Using Vashishta in LAMMPS, we vary the biaxial strain in the (111) plane for InP (zinc blende) until its density comes to 4.813 g/cm³, within 0.009 g/cm³. Runs are possible only at the following settings: -0.75, 0, +0.75 and +1.5 %.

The first run, at 0 %, gives 4.792 g/cm³.

Our value is too low. It is known that stretching a crystal usually lowers its density. Following that, we try -0.75 % and obtain 4.836 g/cm³.

There is no setting that works here. The target of 4.813 g/cm³ falls between the results for -0.75 % and 0 %, two neighbouring settings, and both miss it by more than the tolerance. 0 % is nearer, at 4.792 g/cm³. A straight-line estimate gives about -0.36 %.